**Search for the thickness of a film with (110) faces that sets the electron affinity of SrCaSbI (P4/mmm)**

Using PBEsol in the unnamed code, runs at several settings of the thickness of a film with (110) faces are made until the electron affinity of SrCaSbI (P4/mmm) lies within 0.004 eV of 3.240 eV. Calculations are available only at 6.6, 9.9, 13.2 and 16.5 Å.

We start at 6.6 Å, which gives 3.132 eV. The first run sat at the limit of the available settings and fell short of the target. The next run, with 13.2 Å, gives 3.241 eV. This run is within the tolerance, and the search concludes after two runs.